We wanted to find the biaxial strain in the (001) plane at which the volume per atom of Hf3NbO8 (P-4m2) came to 11.38 Å³, within 0.03 Å³, and answered this with PET-OMat-S calculations in UPET 0.3.1. Only -2, -1, 0, +1 and +2 % were open to calculation, so the answer had to be chosen from among these values.

A first run was made at 0 %. It gave 11.18 Å³.

At this stage the value was too low. It is known that stretching a crystal usually gives it more volume. The search therefore continued with +1 %, and the result was 11.36 Å³. This was within the tolerance of the target, and the search ended after two runs.